At what strain along [001] under uniaxial stress is the volume per atom of TiMo7 (C2/m) equal to 15.627 Å³, within 0.010 Å³? We answer with EAM runs in LAMMPS. The available settings are limited to -3, -2, -1 and 0 %.

A first run at 0 % yields 15.817 Å³.

So far the result is too high, and stretching a crystal usually gives it more volume. This points to -2 %, which gives 15.689 Å³.

A straight line through the last two runs reaches the target at about -3.0 %. The nearest available setting is -3 %, which gives 15.622 Å³.

Close enough to 15.627 Å³, within the tolerance. Done.

The complete sequence of runs is given in the table that follows.

| strain (%) | volume per atom (Å³) |
|---|---|
| 0 | 15.817 |
| -2 | 15.689 |
| -3 | 15.622 |